Among 9 crystals of space group Cm, we look for one with a band gap of 1.38 eV, to within 0.06 eV. Each candidate is calculated in turn with rSCAN, using Quantum ESPRESSO. For the structures themselves we relied on a previous relaxation with r2SCAN. The mean atomic mass is already known for each candidate, as listed below.

| candidate | mean atomic mass (u) |
|---|---|
| Zn5CdO6 | 44.61 |
| YScB2N4 | 26.44 |
| Ta3VN4O4 | 59.48 |
| YScAl2N4 | 30.48 |
| TaW3Mo2 | 154.06 |
| ReW3O12 | 58.11 |
| TiWN | 81.90 |
| Mg5CdO6 | 27.49 |
| CrW3O12 | 49.72 |

Among crystals of space group Cm, a higher mean atomic mass has mostly gone with a smaller band gap in earlier results. We use this to decide which candidate to try. We start with Mg5CdO6, which gives 2.62 eV. We are above the target, so we move to a higher mean atomic mass and take Ta3VN4O4 (59.48 u). The result is 1.40 eV. The search is complete after two runs, since this crystal meets the requirement.